Calculations with PBE in VASP were used to find the pressure giving MgZnHg2O4 (Pmmm) a mean nearest-neighbour distance of 2.3067 Å, within 0.0030 Å. The set of settings was fixed in advance at 0, 4, 8 and 16 GPa, so runs could be made at these values only.

The run at 0 GPa came first and gave 2.3255 Å. Because pressure usually brings the atoms closer together and the value so far was too high, the setting 8 GPa was tried next. It gave 2.2907 Å. From the last two runs, a linear estimate pointed to about 4.3 GPa. At 4 GPa, the nearest setting available, the result was 2.3082 Å. The value lay within the tolerance, which ended the search.